# A search among crystals with the Heusler structure for a wanted heat capacity at 300 K

The task is to find, among 11 crystals with the Heusler structure, one whose heat capacity at 300 K equals 24.99 J/(K·mol of atoms) within 0.10 J/(K·mol of atoms). Calculations with PBEsol in Quantum ESPRESSO are done one candidate at a time.

For each candidate, the volume per atom has already been calculated. We collect these values here.

```
candidate,volume per atom (Å³)
Li2MgTl,18.47
YCu2Pb,18.33
Al2NiRu,12.44
AlGaRu2,13.25
LiAl2Ru,13.34
LiPd2Si,12.69
YScCu2,18.25
LiAlAu2,14.90
TaGaNi2,12.85
RuWGe2,14.25
NbAlRu2,14.34
```

The choice is guided by a trend. For crystals with the Heusler structure, those with a larger volume per atom mostly show a higher heat capacity at 300 K.

We begin with Al2NiRu. The result is 22.57 J/(K·mol of atoms). The result lies below the target. We therefore turn to a crystal with a larger volume per atom: YScCu2, at 18.25 Å³. Its value is 25.00 J/(K·mol of atoms). This crystal meets the requirement, and the search ends.